Calculations with SevenNet-l3i5 in SevenNet are used to identify the share of Ga replaced by Sc that brings the lattice parameter a of AlGa3In2N6 (Cm) to 12.3931 Å, within 0.0100 Å. For this purpose, computations are limited to the values 0, 33.3, 66.7 and 100 %.

The first run, at 0 %, gives 12.2962 Å.

At the limit of the range the value obtained was lower than required. The search therefore moves inward to 33.3 %, for which the calculation gives 12.3369 Å.

A straight line fitted to the last two values meets the target at approximately 79 %. The run at 66.7 %, the setting closest to this estimate, returns 12.3721 Å.

A straight line through the last two runs reaches the target at about 87 %. The nearest available setting is 100 %, which gives 12.4227 Å.

Between the neighbouring settings 66.7 % and 100 % the computed value passes through the target of 12.3931 Å, but neither calculation comes within the tolerance. The best available result is that of 66.7 %, at 12.3721 Å, while a linear estimate between the two places the target near 81 %.